## Searching tellurium-doped crystals for a set substitution energy

We searched 11 tellurium-doped crystals for a substitution energy of 0.50 eV within 0.10 eV, running r2SCAN in the unnamed code on one candidate at a time.

The change in volume per atom of each candidate was known from earlier calculations:

\begin{tabular}{lrrr}
\hline
candidate & crystal structure & defect & change in volume (\%) \\
\hline
La2CuO4 & I4/mmm & Te-doped, cell of 35 atoms & 2.5 \\
Zr2S & CdI2 type & Te-doped, cell of 27 atoms & 2.7 \\
Mg2ZnCd2S5 & Imm2 & Te-doped, cell of 30 atoms & 2.5 \\
Sn & diamond & Te-doped, cell of 32 atoms & 1.8 \\
In2SbAs & P-4m2 & Te-doped, cell of 32 atoms & 2.3 \\
Ga2PN & P3m1 & Te-doped, cell of 36 atoms & 3.1 \\
Tl3SbS3 & R3m & Te-doped, cell of 28 atoms & 2.7 \\
Cu2GeS3 & Imm2 & Te-doped, cell of 30 atoms & 2.7 \\
Cu3SbSe4 & Pmn2\_1 & Te-doped, cell of 32 atoms & 1.4 \\
Pd3Se4 & I4\_1/amd & Te-doped, cell of 28 atoms & 1.3 \\
AlN & zinc blende & Te-doped, cell of 54 atoms & 2.6 \\
\hline
\end{tabular}

For tellurium-doped crystals, a larger change in volume per atom had mostly come with a higher substitution energy in earlier results, so the search followed that trend. The substitution energy of Te-doped AlN, the first candidate, was 9.90 eV. The value exceeded the target, so we moved to a smaller change in volume per atom and took Te-doped Pd3Se4 (1.3 %), which gave 0.07 eV. The linear estimate pointed to a change in volume per atom of about 1.4 %. Among the remaining candidates, Te-doped Cu3SbSe4 was nearest with 1.4 %, and it gave 0.41 eV. With this result the crystal was identified, and the search was complete.